### Pressure required for a specified minimum direct gap in BaO (rock salt)

This memo records a search for the pressure at which BaO (rock salt) has a minimum direct gap of 1.82 eV, within 0.02 eV, using MN15-L in VASP 6.6.1. Structural relaxation was done separately, with r2SCAN, prior to these calculations. The accessible settings are limited to 0, 2, 4 and 8 GPa.

Starting at 0 GPa, the calculation gives 2.00 eV. The first run used an end setting of the range and the result was too high. Only settings on one side remain. The next run uses 2 GPa, which gives 1.92 eV. From a straight line through the two latest results, the target falls at roughly 4.5 GPa. The closest available setting is 4 GPa. It yields 1.83 eV. This satisfies the tolerance, so no further runs are needed. Total: three runs.